Searching palladium-doped crystals for one with a wanted change in volume per atom

The question was which of 14 palladium-doped crystals comes to a change in volume per atom of 0.7 %, within 0.1 %. I calculated the change in volume per atom one candidate at a time with PET-OMat-S in UPET 0.3.1. The table below lists the distance to the site's neighbours of each candidate, taken from earlier calculations.

| candidate | crystal structure | defect | mean distance to neighbours (Å) |
|---|---|---|---|
| Li2GaRh | F-43m | Pd-doped, cell of 32 atoms | 2.631 |
| Pt | fcc | Pd-doped, cell of 27 atoms | 2.801 |
| PtRu | R-3m | Pd-doped, +1% biaxial strain in the (0001) plane, cell of 32 atoms | 2.778 |
| Fe2CoNi3B6 | Amm2 | Pd-doped, cell of 24 atoms | 2.228 |
| CaNi4O8 | R-3m | Pd-doped, cell of 26 atoms | 1.999 |
| MnPt3 | Cu3Au type | Pd-doped, cell of 32 atoms | 2.773 |
| CoSi2 | R-3m | Pd-doped, −1% biaxial strain in the (111) plane, cell of 24 atoms | 2.450 |
| Ru | fcc | Pd-doped, cell of 27 atoms | 2.736 |
| NbN | NiAs type | Pd-doped, cell of 36 atoms | 2.386 |
| NaPt3B | P6/mmm | Pd-doped, cell of 30 atoms | 2.198 |
| AgPt3 | Cu3Au type | Pd-doped, cell of 32 atoms | 2.828 |
| Ti | hcp | Pd-doped, cell of 36 atoms | 2.899 |
| Pt3Rh | P4/mmm | Pd-doped, +2.4% biaxial strain in the (001) plane, cell of 32 atoms | 2.786 |
| Al2Pt | I4/mmm | Pd-doped, +1% biaxial strain in the (001) plane, cell of 24 atoms | 2.588 |

For palladium-doped crystals, earlier results show the distance to the site's neighbours and change in volume per atom mostly move in opposite directions: where the distance to the site's neighbours is larger, the change in volume per atom is mostly smaller. That guided the choice.

To begin with I took Pd-doped Fe2CoNi3B6, which gave 2.8 %. That is too high, so next I took a crystal with a larger distance to the site's neighbours: Pd-doped Pt3Rh, whose distance to the site's neighbours is 2.786 Å. It gave -0.1 %. A linear estimate from the last two results gives a distance to the site's neighbours of roughly 2.632 Å, so I took Pd-doped Li2GaRh, the nearest of those left at 2.631 Å, and got 0.7 %. This time the result was 0.7 % for Pd-doped Li2GaRh, close enough to 0.7 %, and three runs had been enough.